A screen of crystals of space group C2/m by Young's modulus

Among 14 crystals of space group C2/m, we look for one with a Young's modulus of 306.11 GPa, within 10.00 GPa, calculating each candidate separately with PET-MAD-S 1.6 in UPET 0.3.1. The mean nearest-neighbour distance of each candidate is known from earlier calculations and is listed below.

```
candidate   mean nearest-neighbour distance (Å)
VWGe4                                     2.657
GaIn2Sb2As                                2.808
Rb2CaHfSe4                                2.900
Zr5C2N3                                   2.305
Zr4Hf3N7                                  2.260
NaCu3S2                                   2.366
AlCdIr4B4                                 2.251
Hg3Os4Si3                                 2.524
ZrTaN2                                    2.222
YScN2                                     2.285
Cs2PdPt2S4                                2.654
Ge3SnSe4                                  2.764
Sc4GaInN6                                 2.201
ZrHf2WC4                                  2.251
```

For crystals of space group C2/m, earlier results suggest that the mean nearest-neighbour distance and the Young's modulus tend to move in opposite directions. Candidates with a larger mean nearest-neighbour distance are therefore expected to have a lower Young's modulus. First in line is Hg3Os4Si3, with a calculated value of 113.16 GPa. Since the value is too low, we turn to Sc4GaInN6, with a smaller mean nearest-neighbour distance of 2.201 Å. The result is 318.98 GPa. A linear estimate based on the last two results points to a mean nearest-neighbour distance of about 2.221 Å, and ZrTaN2, the nearest remaining candidate at 2.222 Å, yields 432.48 GPa. Contrary to the rule of thumb, ZrTaN2 took the value further from the target. The mean nearest-neighbour distance is clearly not all that counts, and the search continues. To bring the value down, the search moves to a larger mean nearest-neighbour distance. With 2.366 Å, NaCu3S2 is chosen, and it gives 45.82 GPa. A linear estimate from the last two results places the target near a mean nearest-neighbour distance of 2.269 Å. The closest remaining candidate is Zr4Hf3N7 (2.260 Å), which yields 329.50 GPa. Next comes YScN2, whose mean nearest-neighbour distance of 2.285 Å is closest to the linear estimate of 2.269 Å. Its result is 312.97 GPa. The result is close enough to 306.11 GPa, so this crystal is the one the search was looking for.